Biaxial strain in the (010) plane as a means of setting the band gap of Ge2TeSe (Pmn2_1)

This entry records the search for the biaxial strain in the (010) plane at which the band gap of Ge2TeSe (Pmn2_1) reaches 0.62 eV, within 0.03 eV. Each run is a vdW-DF3-opt1 calculation performed in Quantum ESPRESSO 7.5. The calculations start from structures that had already been relaxed at the r2SCAN+rVV10 level. Calculations are available only at the following settings: -1.2, 0, +1.2 and +2.4 %.

The search begins at 0 %, where the result is 0.41 eV.

This is below the target. Since a single run does not show which direction to take, a second run is made at +1.2 %. It gives 0.63 eV.

With this result inside the tolerance, the search is complete after two runs.